Searching over the biaxial strain in the (001) plane for a target volume per atom in LaNbPb2O6 (Amm2)

Our question concerns LaNbPb2O6 (Amm2): for which biaxial strain in the (001) plane is its volume per atom equal to 17.832 Å³, within a tolerance of 0.020 Å³? We answer it by calculation, using MACE with MACE-MPA-0+D3(BJ). The available settings are limited to -1.5, -0.75, 0, +0.75 and +1.5 %, and the answer must be sought among these.

Our starting point is 0 %, which gives 17.789 Å³. Our result is too low, and we use what is known to decide the next step. As stretching a crystal usually gives it more volume, the appropriate setting is +1.5 %. With it we obtain 17.964 Å³. The target lies between the results at 0 % and +1.5 %, so we next try +0.75 %, which lies between them. It gives 17.880 Å³. No available setting gives a result within the tolerance. The neighbouring settings 0 % and +0.75 % give results on either side of the target of 17.832 Å³, yet both miss it. Of these, 0 % comes closest, with 17.789 Å³. Interpolating linearly between them, we would expect the target at about +0.35 %.